Using RPBE in GPAW, we calculate the density of candidates from a set of 14 crystals that contain carbon, one at a time, until one lies within 0.3 g/cm³ of 5.3 g/cm³. The table below lists the mean atomic mass of each candidate, which is already known.

| candidate | structure | mean atomic mass (u) |
|---|---|---|
| HfC | rock salt | 95.25 |
| Be2C | antifluorite | 10.01 |
| SiC | rock salt | 20.05 |
| TaNbC2 | P-6 | 74.47 |
| Ti4GaBiC2 | P-6m2 | 61.77 |
| SiC | P3m1 | 20.05 |
| GeC | rock salt | 42.32 |
| MgNi3C | Pm-3m | 42.48 |
| SiC | zinc blende | 20.05 |
| Y2Re4Si2BC | C2/m | 100.16 |
| Ca3Hf3Al2C2 | P-4m2 | 73.37 |
| TiC | zinc blende | 29.94 |
| ZnCdC2O6 | R-3 | 29.78 |
| HfSiC2 | P3m1 | 57.65 |

Within crystals that contain carbon, earlier results link the two properties. Crystals with a higher mean atomic mass mostly have a higher density, and we pick the next candidate with this in mind.

1. Our first candidate, SiC (P3m1), gives a density of 3.1 g/cm³.
2. Since the result is too low, the next candidate should have a higher mean atomic mass. We take GeC (42.32 u) and get 6.6 g/cm³.
3. Drawing a straight line through the last two points, we expect the target near a mean atomic mass of 34.05 u. We pick TiC (29.94 u), the nearest remaining, and get 3.7 g/cm³.

The search stops here with no hit. Judging from the results and the selection rule, the mean atomic mass of the wanted crystal should lie between 29.94 u and 42.32 u, and no candidate left on the list has a mean atomic mass in that window. For reference, the nearest value came from GeC: 6.6 g/cm³.